On the thickness of a film with (110) faces required for a given mean nearest-neighbour distance in SrCl2 (fluorite)

The question addressed here is what thickness of a film with (110) faces gives SrCl2 (fluorite) a mean nearest-neighbour distance of 2.959 Å, allowing a deviation of 0.001 Å. It is answered by calculations with r2SCAN in VASP 6.6.1. Results can be obtained at 7.3, 12.2, 17.1 and 22 Å, but not at intermediate or further settings.

The value obtained at 12.2 Å, the starting point, is 2.965 Å. Being above the target, the first value does not by itself indicate how to proceed, so 22 Å is tried next and gives 2.986 Å. The last step went in the wrong direction, so the next run is made on the other side, at 7.3 Å, giving 2.959 Å. As this lies within the tolerance around the target value, 2.959 Å, the search stops here after three runs.